### Picking one of the crystals of three elements by its minimum direct gap

Which of 13 crystals of three elements has a minimum direct gap of 1.29 eV, within 0.10 eV? We calculate the minimum direct gap with optB88-vdW in SIESTA 5.4.2, one candidate at a time. The crystal structures had been relaxed beforehand with LDA.

The following table gives the known mean atomic mass for every candidate.

| candidate | structure | mean atomic mass (u) |
|---|---|---|
| ZnIn2O4 | spinel | 51 |
| GaBP2 | R3m | 36 |
| Si3Ge3N8 | R3 | 30 |
| Al3GaO6 | R3 | 25 |
| SiGeO4 | P-42_1m | 27 |
| ZnAl2O4 | spinel | 26 |
| GaIn3O6 | R3 | 51 |
| GaAlAs2 | Cm | 62 |
| Al2CoO4 | spinel | 25 |
| ZnGa2O4 | spinel | 38 |
| Sc2ZnO4 | spinel | 31 |
| Sc3GaO6 | R3 | 30 |
| Si2GeN4 | Pm | 26 |

Earlier results for crystals of three elements show that those with a higher mean atomic mass mostly have a smaller minimum direct gap. We use this to guide the choice among the candidates.

The first candidate is Al3GaO6, and its minimum direct gap comes out at 5.27 eV.

That is too high, so next we take a crystal with a higher mean atomic mass: GaAlAs2, whose mean atomic mass is 62 u. It gives 1.29 eV.

This is the crystal that meets the target, found after two runs.